Searching crystals of space group Cmcm that contain oxygen for a target maximum atomic spin moment

The task is to find which of 9 crystals of space group Cmcm that contain oxygen has a maximum atomic spin moment of 1.7 μB, within 0.1 μB. The maximum atomic spin moment is computed with r2SCAN in VASP, one candidate at a time.

For each candidate we already have the volume per atom from previous calculations, as listed here:

| candidate | volume per atom (Å³) |
|---|---|
| CrSbO4 | 12.209 |
| CrPO4 | 10.292 |
| VNiO3 | 13.595 |
| CrNO4 | 13.617 |
| MnHO2 | 8.720 |
| VPO4 | 10.754 |
| CoSO4 | 11.033 |
| SrCuO2 | 14.322 |
| CrAsO4 | 11.146 |

For crystals of space group Cmcm that contain oxygen, previous results indicate that the maximum atomic spin moment mostly falls as the volume per atom rises: a larger volume per atom tends to mean a smaller maximum atomic spin moment. The choice of candidate follows this trend.

Run 1: CrAsO4, giving 2.9 μB. That is above the target, so the next candidate should have a larger volume per atom: CrNO4, whose volume per atom is 13.617 Å³. It gives 1.5 μB. According to a straight line through the two most recent results, the target corresponds to a volume per atom of about 13.264 Å³. The candidate closest to this value is VNiO3, with 13.595 Å³, and it produces 1.7 μB. That result is within the tolerance, so this crystal is the one sought.